There are 8 crystals of space group Im-3m that contain iridium to choose from, and the target is a Young's modulus of 268 GPa, within 7 GPa. Each candidate gets its own PET-OMAD-S calculation in UPET.

For every candidate, the formation energy is known from previous calculations:

| candidate | formation energy (eV/atom) |
|---|---|
| Y4Cu3Ir | -0.39 |
| ScAl3Ir4 | -0.95 |
| Al4RhIr3 | -0.97 |
| Al3GaIr4 | -0.79 |
| Y4CuIr3 | -0.65 |
| Al4Rh3Ir | -1.06 |
| AlGa3Ir4 | -0.53 |
| Sc3AlIr4 | -0.98 |

Earlier results for crystals of space group Im-3m that contain iridium show that those with a higher formation energy mostly have a lower Young's modulus, which helps guide the choice.

Starting with AlGa3Ir4, the calculation gives 214 GPa.

To bring the value up, a crystal with a lower formation energy is chosen: Y4CuIr3, at -0.65 eV/atom. It gives 97 GPa.

Here Y4CuIr3 goes the wrong way, which shows that formation energy is not the whole story. The search continues. Since the value is below the target, Sc3AlIr4 follows, its formation energy of -0.98 eV/atom being lower. It returns 219 GPa.

Below the target, then. Next in line is Al4Rh3Ir, chosen for its lower formation energy of -1.06 eV/atom, and it gives 265 GPa.

This crystal fits, and the search ends here.